Progress report: searching crystals of three elements for a given density

The question is which of 16 crystals of three elements has a density of 2.1 g/cm³, within 0.4 g/cm³. I answer it by calculating the candidates one after another with PET-OMat-S in UPET.

For every candidate I already have the mean atomic mass, given in this table.

```
candidate  structure  mean atomic mass (u)
VMoO5           I4mm                  32.4
K4ZnP2        C222_1                  40.5
Mo6SiGe         Pm-3                  84.6
CaSiO3          R-3c                  23.2
W5Si9Ge         Fmm2                  83.0
Zr3Hf2Pb       P-6m2                 139.6
ZrHf5N6        P-3m1                  89.0
In3B2As5         R3m                  74.1
CaCN2           R-3m                  20.0
Cd5Hg2S7         R3m                  84.8
AlFe3Si        Pm-3m                  44.5
TiNbAl6         Cmmm                  37.8
Ni5Pd3Si8         Cm                  52.3
TiNi2W        P4/mmm                  87.3
W5Mo2N7        P-6m2                  86.4
Fe2CoNi         Cmcm                  57.3
```

I used a trend from earlier results for crystals of three elements. Those with a higher mean atomic mass mostly also have a higher density.

Starting with In3B2As5, I get 5.4 g/cm³ for the density.

Since the result is too high, I moved to AlFe3Si, whose mean atomic mass is lower at 44.5 u. The result is 5.2 g/cm³.

Above target, so the next candidate is CaCN2, with a lower mean atomic mass of 20.0 u. It gives 2.2 g/cm³.

This crystal meets the target of 2.1 g/cm³, and I stopped the search here.